I looked among 11 crystals of four elements for a Young's modulus of 141 GPa, within 5 GPa. The Young's modulus was calculated for one candidate after another, with SevenNet-0 in SevenNet 0.13.0. The table below lists the formation energy of each candidate, taken from earlier calculations.

\begin{tabular}{lrr}
\hline
candidate & structure & formation energy (eV/atom) \\
\hline
ZrHf2Ta3Sb2 & Pm & -0.19 \\
ZnSnSbAs & I2\_12\_12\_1 & -0.13 \\
ErMnCoSi2 & I-4m2 & -0.74 \\
MgZnSi2O6 & I222 & -2.55 \\
MgZn4CdO6 & P3m1 & -1.57 \\
Mg2SiGeN4 & Pc & -0.92 \\
NaLiSc2O4 & C2/m & -2.92 \\
Pd2Pt2Si3Ge & Pm & -0.58 \\
NiPdSiGe & P2\_1/m & -0.46 \\
Y2AlInO6 & R3 & -2.89 \\
ScAlSi2O7 & C2 & -3.03 \\
\hline
\end{tabular}

For crystals of four elements, earlier results indicate that a higher formation energy mostly goes with a smaller value of Young's modulus, and I chose the candidates with this in mind. The first candidate is Mg2SiGeN4, and its Young's modulus comes out as 212 GPa. Since the result is too high, the next candidate has a higher formation energy. I chose ZnSnSbAs (−0.13 eV/atom), which gives 35 GPa. A straight line through the last two results puts the target at a formation energy of about −0.60 eV/atom. Of the remaining candidates, Pd2Pt2Si3Ge comes closest (−0.58 eV/atom), and it gives 64 GPa. That is too low, so I turned next to a crystal with a lower formation energy: ErMnCoSi2, whose formation energy is −0.74 eV/atom. It gives 138 GPa. So this is the crystal that the search was meant to find, reached after four runs.